Among 12 crystals that contain indium, we look for one with a band gap within 0.08 eV of 1.00 eV. Calculations with LDA in CP2K 2026.2 are run for one candidate at a time. The geometry of each crystal was taken from a previous relaxation with PBEsol.

We already know the mean atomic mass of each candidate. The values are these:

| candidate | structure | mean atomic mass (u) |
|---|---|---|
| Sc2In3B3N8 | Pm | 36 |
| MgIn | P4/mmm | 70 |
| ScIn3O6 | P-3m1 | 49 |
| Sc4AlGaIn2N8 | Cm | 39 |
| InBO3 | R-3c | 35 |
| La2Ga11In | Cm | 83 |
| NaInTe2 | I4/mcm | 98 |
| Ga3InO6 | R3 | 42 |
| Al2GaInN4 | Pm | 37 |
| Ga2InAsP2 | Imm2 | 65 |
| InAlSb2 | P3m1 | 96 |
| AlInAsP | R3m | 62 |

Among crystals that contain indium, a higher mean atomic mass mostly goes with a smaller band gap, according to earlier results. We use this to choose the next candidate.

The search starts with Sc4AlGaIn2N8, which gives 0.91 eV.

Too low. A lower mean atomic mass should help, so the next candidate is Sc2In3B3N8, with a mean atomic mass of 36 u. It gives 0.98 eV.

No further crystals need to be checked, since this one is within the tolerance of the target.